Which of these 9 crystals of space group P3m1 that contain tin has a formation energy of -0.6755 eV/atom, within 0.0400 eV/atom? We find out by calculating formation energy for one candidate after another with PET-OMat-S in UPET. From earlier calculations we already know the mean nearest-neighbour distance for every candidate. The table lists them.

| candidate | mean nearest-neighbour distance (Å) |
|---|---|
| InAu2PdSn | 2.775 |
| TaSnPbC | 2.328 |
| TaSi2SnC2 | 2.072 |
| VGeSnC | 2.140 |
| Y2MgAu2Sn | 2.867 |
| SnPbSbN | 2.451 |
| Si2Sn | 2.487 |
| Si3Sn2C | 2.228 |
| VInSnC | 2.158 |

So to pick the next candidate, we lean on what earlier results show for crystals of space group P3m1 that contain tin: those with a larger mean nearest-neighbour distance mostly have a lower formation energy.

We begin with Si3Sn2C and get a formation energy of 0.3627 eV/atom. Since the result is above the target, we pick Y2MgAu2Sn with its larger mean nearest-neighbour distance of 2.867 Å. That gives -0.6958 eV/atom. That matches the target of -0.6755 eV/atom within the tolerance, so this crystal is the one we wanted.